For Zn3SbP (Pmm2), we look for the biaxial strain in the (001) plane that brings the strain normal to the plane to -2.09 %, allowing a deviation of 0.30 %, and we do so by running LDA calculations in SIESTA 5.4.2. In answering this, we are restricted to the settings at which a run can be made, namely -2.4, -1.2, +1.2 and +2.4 %.

At -2.4 %, the first calculation gives a value of 2.68 %. So far the result is too high. Physics tells us that a crystal that is stretched in a plane usually gets thinner across it, and following that hint we move to +1.2 %, where the value comes out at -1.26 %. By a linear estimate from the last two runs, the target should lie at about +2.0 %. The run at +2.4 %, the nearest setting available, gives -2.57 %. The neighbouring settings +1.2 % and +2.4 % give results on either side of the target of -2.09 %, yet neither falls within the tolerance. The closer of the two is +2.4 %, with -2.57 %, and a straight line between the two results would reach the target at about +2.0 %.